# Screening crystals with the half-Heusler structure by volume per atom

Find one of 15 crystals with the half-Heusler structure whose volume per atom is 25.0 Å³, within 0.5 Å³. You compute the candidates one after another using r2SCAN in the unnamed plane-wave code. For each candidate you already know the mean atomic mass, as listed here.

```json
[
  {"candidate": "NiSnC", "mean atomic mass (u)": 63.1},
  {"candidate": "NiSiC", "mean atomic mass (u)": 32.9},
  {"candidate": "YPtBi", "mean atomic mass (u)": 164.3},
  {"candidate": "ZnNiSb", "mean atomic mass (u)": 81.9},
  {"candidate": "ZrPtSn", "mean atomic mass (u)": 135.0},
  {"candidate": "RbLiSe", "mean atomic mass (u)": 57.1},
  {"candidate": "MnPdSb", "mean atomic mass (u)": 94.4},
  {"candidate": "AlGaAu", "mean atomic mass (u)": 97.9},
  {"candidate": "CoPtSi", "mean atomic mass (u)": 94.0},
  {"candidate": "MgAuSn", "mean atomic mass (u)": 113.3},
  {"candidate": "InAuPd", "mean atomic mass (u)": 139.4},
  {"candidate": "TiNiGe", "mean atomic mass (u)": 59.7},
  {"candidate": "LuPtBi", "mean atomic mass (u)": 193.0},
  {"candidate": "NiPbC", "mean atomic mass (u)": 92.6},
  {"candidate": "NiGeC", "mean atomic mass (u)": 47.8}
]
```

Past results for crystals with the half-Heusler structure guide the search. In these crystals a higher mean atomic mass mostly means a larger volume per atom.

You start with ZrPtSn, which gives 21.6 Å³.

Since the value falls short of the target, YPtBi comes next, with a higher mean atomic mass of 164.3 u. It gives 25.1 Å³.

That matches the target of 25.0 Å³, and the search ends after two runs.